The candidates are 8 crystals that contain germanium. The goal is a band gap of 0.4 eV, within 0.1 eV. We calculate the band gap of one candidate after another, with LDA in CP2K. The table below gives the mean nearest-neighbour distance for each candidate. The values come from earlier calculations.

| candidate | structure | mean nearest-neighbour distance (Å) |
|---|---|---|
| Si3Ge3Sn2 | Pm | 2.42 |
| SiGe7 | P-43m | 2.40 |
| SiGe4SnN8 | Pm | 1.80 |
| SiGe | P-6m2 | 2.36 |
| ZnGeSb2 | I-42d | 2.60 |
| GeS | Pnma | 2.42 |
| GeBi2Se4 | R3m | 2.80 |
| In2GeSb2Te7 | P3m1 | 2.94 |

Among crystals that contain germanium, earlier results link mean nearest-neighbour distance and band gap. A larger mean nearest-neighbour distance mostly means a smaller band gap. We pick candidates on that basis. The calculation for ZnGeSb2 comes first. It gives a band gap of 0.0 eV. That is too low. So a crystal with a smaller mean nearest-neighbour distance is next: Si3Ge3Sn2, with 2.42 Å. It gives 0.0 eV. Below the target. The next candidate, SiGe, has a smaller mean nearest-neighbour distance of 2.36 Å. It gives 0.3 eV. This crystal fits. The search stops here.